## Matching a wanted band gap within crystals that contain aluminium

The band gap should be 1.10 eV, within 0.10 eV. Candidates: 15 crystals that contain aluminium, calculated in turn with PBEsol in GPAW. Structures were relaxed beforehand with PBE.

Each candidate's mean atomic mass is known in advance, as follows:

| candidate | mean atomic mass (u) |
|---|---|
| Sc2AlGaO6 (Cm) | 28.26 |
| AlGa2In3N6 (Cm) | 49.58 |
| Al3Ga5N8 (Cm) | 33.85 |
| Al2In3BAs6 (Cm) | 71.56 |
| LaYAl4 (F-43m) | 55.96 |
| AlPO4 (P3_121) | 20.33 |
| Ti3Ta3Al2C4 (P3m1) | 65.70 |
| AlGaCu2O4 (P-3m1) | 35.97 |
| Al3GaCu2 (Pmmm) | 46.29 |
| Al3BSb4 (P-43m) | 72.35 |
| NaAlS2 (P3m1) | 28.52 |
| Al8CoCu2Pt (C222) | 49.75 |
| Al3Ga2InP6 (Cm) | 43.42 |
| Al4Sb3As (P-43m) | 68.52 |
| AlGa4InSb6 (P3m1) | 95.94 |

In earlier results for crystals that contain aluminium, mean atomic mass and band gap mostly move in opposite directions: a higher mean atomic mass goes with a smaller band gap. The next candidate is chosen on that basis.

AlPO4 is calculated first and gives 5.56 eV. The result is too high. Moving to a higher mean atomic mass, Al2In3BAs6 at 71.56 u gives 0.00 eV. Drawing a straight line through the last two results gives about 61.42 u for the mean atomic mass. Of those left, Ti3Ta3Al2C4 (65.70 u) is nearest: 0.00 eV. To bring the value up, Al8CoCu2Pt is chosen for its lower mean atomic mass (49.75 u). Result: 0.00 eV. The result is too low. Moving to a lower mean atomic mass, AlGaCu2O4 at 35.97 u gives 1.14 eV. This crystal meets the target within the tolerance. The search stops here.